**Screening of crystals that contain gallium for a prescribed mean nearest-neighbour distance**

Using SIESTA and WC, the mean nearest-neighbour distance is calculated for candidates from a set of 10 crystals that contain gallium, one at a time, until a value within 0.0200 Å of 2.2669 Å is found. The mean atomic mass of each candidate is already known and is listed below.

| candidate | structure | mean atomic mass (u) |
|---|---|---|
| Ga2Cu | CdI2 type | 67.7 |
| GaGeBiS4 | I-4m2 | 68.5 |
| GaInAsN | R3m | 68.4 |
| Ga2AsP | R3m | 61.3 |
| GaCuO2 | R3m | 41.3 |
| ScAlGaInS6 | R3 | 44.9 |
| AlGa2N3 | P6_3mc | 34.7 |
| GaInAsP | R3m | 72.6 |
| Ga2O3 | R-3c | 37.5 |
| GaCuS2 | P-4m2 | 49.3 |

Selection rule, valid for crystals that contain gallium: a higher mean atomic mass mostly indicates a larger mean nearest-neighbour distance, according to earlier results.

The first candidate is Ga2AsP. Its mean nearest-neighbour distance is 2.3967 Å.

Above target. Selecting a lower mean atomic mass: GaCuS2, mean atomic mass 49.3 u, result 2.2799 Å.

The result agrees with the target of 2.2669 Å within the tolerance. This crystal is therefore the one sought, found after two runs.